Setting the band gap of SnS2 (CdI2 type) by varying the biaxial strain in the (0001) plane

The aim here is to find the biaxial strain in the (0001) plane at which the band gap of SnS2 (CdI2 type) comes to 0.96 eV, within 0.01 eV. Each step is a vdW-DF-cx calculation run in SIESTA. Since calculations could be done at -1, -0.5, 0, +0.5 and +1 % only, the question must be answered among these values.

At 0 %, the starting point, the result is 0.89 eV. The value is below the target. With only one point we cannot tell the direction, so we try +0.5 % as well, which gives 0.84 eV. A linear estimate based on the last two results gives about -0.70 %. The closest setting available is -0.5 %, and there the result is 0.95 eV. The result is therefore acceptable and no further runs are needed.

All of the calculations mentioned so far appear below, listed in the order in which they were run.

| strain (%) | band gap (eV) |
|---|---|
| 0 | 0.89 |
| 0.5 | 0.84 |
| -0.5 | 0.95 |